Using HSE06 in VASP, we calculate the band gap of 14 crystals of space group Pmm2 that contain selenium one by one until one reaches 1.04 eV, within 0.10 eV. All structures were first relaxed with PBE. Only then were the listed properties calculated, with a different method.

The mean atomic mass of each candidate is already known and is listed in the table below.

| candidate | mean atomic mass (u) |
|---|---|
| GeBi2Te2Se2 | 129.1 |
| CdSnSeS | 85.5 |
| CaCdSeS | 65.9 |
| BaTiH2Se2 | 57.5 |
| MgCdSeS | 61.9 |
| MgHgTeSe | 107.9 |
| Hg4Te2SeS | 146.1 |
| Hg2Sn2TeSeS2 | 113.7 |
| Sc2GeTe2Se2 | 82.2 |
| Cd4Te2SeS | 102.0 |
| ZnCdTeSe | 96.1 |
| Sn8Te3Se3S2 | 102.1 |
| Cd2Sn2TeSeS2 | 91.6 |
| Ge2Pb2Te2SeS | 115.7 |

Within crystals of space group Pmm2 that contain selenium, the band gap has mostly been smaller where the mean atomic mass is higher, according to earlier results. This rule, limited to crystals of space group Pmm2 that contain selenium, steers the choice of candidates.

We begin with Ge2Pb2Te2SeS. Its band gap comes out as 0.71 eV. Since the result lies below the target, we turn to a crystal with a lower mean atomic mass. This is MgHgTeSe, at 107.9 u, and it gives 1.10 eV. With this result the search is complete, and this is the crystal that was looked for.